The question here is which pressure gives ScPb2PS6 (Fm-3m) a density of 6.026 g/cm³, within 0.030 g/cm³. It is answered by a series of PBEsol calculations in Quantum ESPRESSO. Calculations are available only at the settings 0, 2, 4 and 8 GPa.

Starting at 0 GPa, the calculation produces 5.537 g/cm³. The value so far is too low. Since pressure raises the density, the next run used 4 GPa, which gave 5.812 g/cm³. A straight line through the last two runs reaches the target at about 7.1 GPa. The nearest available setting is 8 GPa, which gives 6.045 g/cm³. The result falls within the tolerance, which ends the search after three runs.

All of the runs described so far are collected in the following table in the order in which they were made.

```
pressure (GPa)  density (g/cm³)
0                         5.537
4                         5.812
8                         6.045
```